This search looks for the biaxial strain in the (010) plane that gives Ni3Se4 (C2/m) a density of 6.69 g/cm³, to within 0.01 g/cm³. Each run is a SevenNet-0 calculation in SevenNet 0.13.0. The possible settings are 0, +1.5, +3 and +4.5 %. Values between them were not calculated.

A first calculation at 0 % yields 6.92 g/cm³.

So far the value was too high. The search moved to +3 % because stretching a crystal usually lowers its density. This run gave 6.77 g/cm³.

A straight line through the last two runs reaches the target at about +4.6 %. The nearest available setting is +4.5 %. It gives 6.70 g/cm³.

This is within the tolerance, and the search ended.